Calculations with HSE06 in the unnamed plane-wave code, one candidate at a time, are to find which of 17 crystals that contain oxygen has a shear modulus of 126 GPa within 4 GPa.

The volume per atom of each candidate, known from earlier calculations, is listed below.

```
candidate          volume per atom (Å³)
MgAs2O6 (C2/m)                   12.563
YAlCO (P6_3mc)                   13.288
TiO2 (rutile)                    10.297
La3YO (Pm-3m)                    28.060
AlMoO4 (Cmmm)                     9.745
CuBiO2 (R-3m)                    17.180
MgSb2O6 (C2/m)                   12.329
Ba2ZrPdO6 (Fm-3m)                13.539
NbO2 (I4_1/amd)                  11.643
PdIrO2 (R-3m)                    12.422
MgHgO2 (R-3m)                    13.429
CuScO2 (R-3m)                    12.783
SrMnSO6 (P312)                   11.590
InCuO2 (R-3m)                    13.713
IrRuO4 (I4_1md)                  10.319
Sr2ZrPdO6 (Fm-3m)                12.857
Y2O3 (P-3m1)                     13.450
```

Earlier results for crystals that contain oxygen show that those with a larger volume per atom mostly have a lower shear modulus. The choice of candidate follows this rule.

For Ba2ZrPdO6, the first candidate, the shear modulus comes out as 103 GPa. Since the result is too low, SrMnSO6 is taken next, with its smaller volume per atom of 11.590 Å³. It gives 68 GPa. Against expectation from the volume per atom, the result for SrMnSO6 lies further from the target. Further candidates follow. Since the result is too low, AlMoO4 is taken next, with its smaller volume per atom of 9.745 Å³. It gives 153 GPa. Drawn through the last two results, a straight line meets the target at a volume per atom of about 10.331 Å³. Nearest among those left is IrRuO4, at 10.319 Å³. It yields 119 GPa. The result is too low, which points to a smaller volume per atom. The next candidate is therefore TiO2, with a volume per atom of 10.297 Å³, and it gives 127 GPa. The crystal sought is thus found, its value meeting the target of 126 GPa within the tolerance.